### Screening crystals of space group Cm for a crystal with a given formation energy

We screen 12 crystals of space group Cm for a formation energy of -1.17 eV/atom, allowing 0.09 eV/atom, with sequential SevenNet-l3i5+D3(BJ) calculations in SevenNet 0.13.0. The candidates and their known mean atomic mass are as follows.

| candidate | mean atomic mass (u) |
|---|---|
| Sc2AlGaSe6 | 66.0 |
| Ga4SbAs4P | 73.1 |
| Sc3AlIn2N6 | 39.6 |
| Ga3InSbAs3 | 83.8 |
| In6Te5S | 113.2 |
| HfTi2Pb3O9 | 69.3 |
| Zn5CdTe6 | 100.4 |
| AlGa2In3Se4S2 | 74.2 |
| ZnCd3Te4 | 114.1 |
| Sc3AlGa2N6 | 32.1 |
| Bi2Sb4Te8Se | 133.7 |
| Al3InO6 | 29.2 |

We select candidates using earlier results for crystals of space group Cm, in which a higher mean atomic mass mostly accompanies a higher formation energy.

We start with ZnCd3Te4 and obtain a formation energy of -0.36 eV/atom. This is too high, so we turn to a crystal with a lower mean atomic mass: Ga3InSbAs3, with a mean atomic mass of 83.8 u, gives -0.21 eV/atom. With Ga3InSbAs3, the value moves the wrong way, which shows that factors besides the mean atomic mass matter. We proceed with further candidates. A lower mean atomic mass should lower the result, so we calculate Sc3AlIn2N6, with 39.6 u, and find -1.16 eV/atom. The calculation for Sc3AlIn2N6 gives -1.16 eV/atom and thus meets the target.